To find out which biaxial strain in the (100) plane brought the mean nearest-neighbour distance of W3Mo (P2/m) to 2.709 Å (within 0.003 Å), I did a series of calculations in GPAW 26.7.0 with PBE. The set of settings open to calculation was -2.4, -1.6, -0.8 and 0 %, and nothing else.

I started at -0.8 %, which gave 2.727 Å. The result so far was too high, and stretching a crystal usually moves its atoms apart. That pointed to -2.4 % as the next setting, which gave 2.689 Å.

A straight line through the last two runs reached the target at about -1.56 %. The nearest available setting was -1.6 %, which gave 2.708 Å. With that run inside the tolerance, the search was complete after three runs.